## A target density among crystals that contain gold

Which of 13 crystals that contain gold has a density of 9.23 g/cm³, within 0.30 g/cm³? Calculations with MACE-MPA-0 in MACE, one candidate at a time, can find out.

The mean atomic mass of every candidate is already known and is listed below.

| candidate | structure | mean atomic mass (u) |
|---|---|---|
| Al2Co3Au3 | Fmmm | 102.71 |
| CuAu7 | Fm-3m | 180.29 |
| V6FeAu | Pm-3 | 69.81 |
| HfAu2 | I4/mmm | 190.81 |
| LaTaCoAu | Amm2 | 143.94 |
| Co3Au3Ru2 | P4mm | 121.23 |
| Nb3Au4 | I4/mmm | 152.37 |
| CsKNa2Au4 | Pmmm | 125.73 |
| CuAu2Sn | Heusler | 144.05 |
| AuRhPb4 | I422 | 188.11 |
| MgZnNiAu | P4/mmm | 86.34 |
| La3Au3As4 | I-43d | 130.73 |
| LuAuSn | half-Heusler | 163.55 |

Earlier results for crystals that contain gold show that those with a higher mean atomic mass mostly have a higher density as well, which helps guide the choice.

A calculation for LuAuSn opens the search and yields 11.13 g/cm³.

Too high, then. Next is LaTaCoAu, whose mean atomic mass of 143.94 u is lower, and it yields 11.44 g/cm³.

That result for LaTaCoAu does not fit the rule of thumb, showing that more than mean atomic mass is at play. More candidates remain to be tried. Since the value is above the target, Co3Au3Ru2 follows, its mean atomic mass of 121.23 u being lower. It returns 13.84 g/cm³.

With Co3Au3Ru2, the value drifts away from the target despite the rule of thumb. So mean atomic mass is only part of the picture, and the search carries on. Since the value is above the target, V6FeAu follows, its mean atomic mass of 69.81 u being lower. It returns 8.62 g/cm³.

Joining the last two results with a straight line points to a mean atomic mass of roughly 75.82 u. That makes MgZnNiAu, with 86.34 u, the next choice. It returns 9.40 g/cm³.

This crystal fits, and the search ends here.